Which of 15 crystals that contain germanium has a minimum direct gap of 3.45 eV, to within 0.10 eV? To answer this, the minimum direct gap is calculated with MS2 in VASP for one candidate at a time.

Each candidate is listed below with its mean atomic mass, which does not need to be calculated.

| candidate | mean atomic mass (u) |
|---|---|
| SiGeO4 (Cmmm) | 27 |
| Mg2GeO4 (spinel) | 26 |
| Cs2PtGe2 (P-3m1) | 121 |
| Ca2Ge (antifluorite) | 51 |
| SiGe (wurtzite) | 50 |
| SiGe (zinc blende) | 50 |
| GeSnO4 (Cmmm) | 43 |
| HfSi2GeO8 (I-4m2) | 36 |
| GeSnO3 (cubic perovskite) | 48 |
| SiGe (R-3m) | 50 |
| TiGeO3 (Amm2) | 34 |
| HfGeO4 (I-4m2) | 53 |
| Ge3SnO8 (Immm) | 39 |
| SiGe (P3m1) | 50 |
| Si3Ge5Sn2 (I-4m2) | 68 |

Among crystals that contain germanium, a higher mean atomic mass has in earlier results mostly gone together with a smaller minimum direct gap. The search draws on this tendency.

The first candidate is Ca2Ge, for which the minimum direct gap comes out as 0.71 eV. The result lies below the target. A candidate with a lower mean atomic mass is therefore selected, namely Mg2GeO4, at 26 u, and its calculation yields 3.45 eV. The result matches the target of 3.45 eV, so this crystal is the one sought.